Matching a desired transverse speed of sound within a set of crystals of two elements

The question here is which of 9 crystals of two elements has a transverse speed of sound of 7.4 km/s, within 0.2 km/s. The transverse speed of sound is calculated one candidate at a time with rVV10 in Quantum ESPRESSO. Known values of the mean atomic mass for the candidates are collected in this table.

```
candidate,mean atomic mass (u)
BN (wurtzite),12
CdS (zinc blende),72
MgO (rock salt),20
AlRh (CsCl type),65
ScN (rock salt),29
MgS (zinc blende),28
BP (zinc blende),21
LaIn (CsCl type),127
InN (rock salt),64
```

In earlier results for crystals of two elements, crystals with a higher mean atomic mass were mostly found to have a lower transverse speed of sound. This is taken into account when selecting the next candidate.

We start with CdS, which gives 1.8 km/s. Since the value is too low, the next candidate is BN, with a lower mean atomic mass of 12 u. Its result is 10.5 km/s. From a linear estimate through the last two results, the target lies near a mean atomic mass of 33 u. The closest remaining candidate is ScN, at 29 u, which gives 6.1 km/s. Following a straight line through the last two results, the target should lie near a mean atomic mass of 24 u. The closest remaining candidate, BP at 21 u, gives 7.4 km/s. It matches the target of 7.4 km/s within the tolerance, and the search stops after four runs.